We seek, among 10 crystals that contain tin, a crystal with a volume per atom of 32.70 Å³. A deviation of 0.70 Å³ is accepted. Each candidate is calculated separately with MACE-MPA-0, using MACE. For every candidate, the mean atomic mass is already known. The table lists it.

```
candidate              mean atomic mass (u)
Cd2Cu2Ag2GeSnSe8 (C2)                 86.92
MgSnO3 (Pca2_1)                       38.20
SrZrSnPbO6 (I-4)                      60.07
NbSnPb2O6 (Pmm2)                      72.20
KLiSn4Br10 (I422)                     82.49
Cs2SnPbI6 (P4/mmm)                   135.31
Na2AgSn (P6_3/mmc)                    68.14
LiCdSn (P6_3/mmc)                     79.35
HgSnN2 (R3m)                          86.83
BaZr2SnO6 (I-42m)                     53.45
```

Earlier results for crystals that contain tin show a pattern. Those with a higher mean atomic mass mostly have a larger volume per atom. This guides the choice of candidates.

We begin with Na2AgSn. The result is 26.32 Å³. Too low. We move to a higher mean atomic mass and select KLiSn4Br10, with 82.49 u. There the value is 32.84 Å³. The search is complete after two runs. This is the crystal sought.